**Finding the share of Al replaced by Ga that gives AlN (wurtzite) the wanted lattice parameter a**

Question: at which share of Al replaced by Ga does AlN (wurtzite) reach a lattice parameter a of 3.1085 Å, to within 0.0040 Å? The answer comes from r2SCAN calculations run in the unnamed code. The available runs cover 0, 25, 50, 87.5 and 100 %, and nothing in between or beyond.

A first calculation at 87.5 % comes out at 3.1728 Å. This is too high. A single run can't tell us which way to move, so the next run is at 25 %, giving 3.1237 Å. Going by a straight line through the last two runs, the target should be at about 6 %. Running at the nearest setting, 0 %, gives 3.1069 Å. That result is within the tolerance, which ends the search.